For NaCoO2 (R-3m), the biaxial strain in the (0001) plane is varied until the calculated volume per atom equals 8.650 Å³ within 0.020 Å³. All runs use LDA in CP2K. Calculations are available only at the settings -2, -1, 0, +1 and +2 %.

At +1 %, the first calculation yields 9.005 Å³. At this stage the value was too high. It is known that stretching a crystal usually gives it more volume. The search therefore turned to -1 %, and the result was 8.777 Å³.

A straight line through the last two runs reaches the target at about -2.1 %. The nearest available setting is -2 %, which gives 8.664 Å³. Since this value is within the tolerance of the target value, no further runs are needed.